A screen of crystals of space group P-42m that contain nitrogen by lattice parameter a

Which of 11 crystals of space group P-42m that contain nitrogen has a lattice parameter a of 4.002 Å, within 0.010 Å? This is answered by calculating the lattice parameter a of one candidate at a time, with MACE-MPA-0 in MACE.

The following table shows the mean atomic mass of all candidates, known in advance.

```
candidate   mean atomic mass (u)
ScGa2InN4                   44.4
GaIn6BN8                    55.1
AlGaIn2N4                   47.8
Sc2Ga5InN8                  41.6
AlGaB2N4                    21.8
ScAl2GaN4                   28.1
AlIn6BN8                    52.4
Ga5InAs2N8                  45.3
Al2GaInN4                   36.8
ScIn6BN8                    53.5
Al2Ga5InN8                  39.3
```

The choice of candidates is guided by earlier results for crystals of space group P-42m that contain nitrogen. In these, a higher mean atomic mass has mostly come with a larger lattice parameter a. The search begins with ScIn6BN8, which gives 4.830 Å. That is above the target. The next candidate therefore has a lower mean atomic mass: AlGaB2N4, at 21.8 u, which gives 4.003 Å. The search stops here, since this crystal is the one that was looked for.